Here is our question. Which of 14 crystals of space group P6/mmm has a density of 5.5 g/cm³, within 0.3 g/cm³? We calculate the density for one candidate at a time, using PBE in VASP. We already know the mean atomic mass of each candidate. They are shown in the table below.

```
candidate,mean atomic mass (u)
Zr2SeS2,65.11
Ti2PtTe3,112.27
Li2HgI4,103.15
ZrBr2Cl,71.62
In2S,87.23
Mo2Sn,103.54
GeSn2O3,59.67
Si2TeS3,46.66
RuBr4,84.14
ZrNbSe3,84.21
RbLa2Cl2,86.84
Hf2B,122.60
TiAl6,29.97
Mo2Si5,47.48
```

We can use earlier results for crystals of space group P6/mmm. In these, a higher mean atomic mass usually comes with a higher density. So the mean atomic mass helps us choose. Let us begin with GeSn2O3. Its density is 6.2 g/cm³. The value lies above the target. The next candidate should have a lower mean atomic mass. Si2TeS3 has 46.66 u, and it gives 4.1 g/cm³. By a straight line through the last two points, the target lies near 55.33 u in mean atomic mass. Mo2Si5 (47.48 u) is nearest and gives 5.6 g/cm³. This crystal fits. The search is over.